Which of 15 films with (100) faces has an ionisation energy of 5.39 eV, within 0.10 eV? We calculate the ionisation energy with PBEsol in GPAW 26.7.0, one candidate at a time. The following table collects the mean nearest-neighbour distance of the candidates, as earlier calculations give it.

```
candidate,crystal structure,film,mean nearest-neighbour distance (Å)
AlGaS3(100),C2/m,15.1 Å,2.29
GaIn4Sb5(100),Imm2,4.6 Å,2.71
MgGeO3(100),C2/m,5.3 Å,1.87
LiGaS2(100),Pna2_1,13.1 Å,2.28
SiGeO4(100),Pmn2_1,4.2 Å,1.70
GaInSeS(100),Pmn2_1,5.8 Å,2.38
NaZnP(100),P4/nmm,10.0 Å,2.58
GaIn2Sb3(100),Imm2,9.0 Å,2.70
HfGeO4(100),Cmmm,9.7 Å,1.91
Zn2SeS(100),Pmn2_1,5.8 Å,2.30
SiO2(100),P4_12_12,7.5 Å,1.63
BaTe3(100),P-42_1m,4.0 Å,3.13
ZrO2(100),P4_2/nmc,3.6 Å,1.97
Al5As2P3(100),Imm2,7.9 Å,2.36
In3As2P(100),Imm2,4.3 Å,2.53
```

The choice follows a trend from earlier results for films with (100) faces: those with a larger mean nearest-neighbour distance mostly have a lower ionisation energy.

For LiGaS2(100), the first candidate, the calculated ionisation energy is 6.07 eV. A larger mean nearest-neighbour distance should bring the value down, so we try In3As2P(100) (2.53 Å) and find 5.19 eV. The last two points, on a straight line, place the target near a mean nearest-neighbour distance of 2.47 Å. We choose GaInSeS(100), whose mean nearest-neighbour distance of 2.38 Å comes closest, and obtain 5.42 eV. The crystal thus fulfils the condition, and the search ends after three runs.